The biaxial strain in the (0001) plane at which BN (P6_3/mmc) reaches the minimum direct gap I was after

For BN (P6_3/mmc), I searched for the biaxial strain in the (0001) plane that sets its minimum direct gap to 3.431 eV, within 0.010 eV, using rVV10 in VASP 6.6.1. The settings available to me were limited to -1, 0, +1 and +2 %.

I began with 0 %, which gives 3.601 eV. Since the value is too high and one run cannot show the direction, I added a run at +1 %. It gives 3.519 eV.

The linear estimate from the last two runs is about +2.1 %. The nearest setting I can use is +2 %, which gives 3.437 eV. Since this is within the tolerance, there was no need for another run.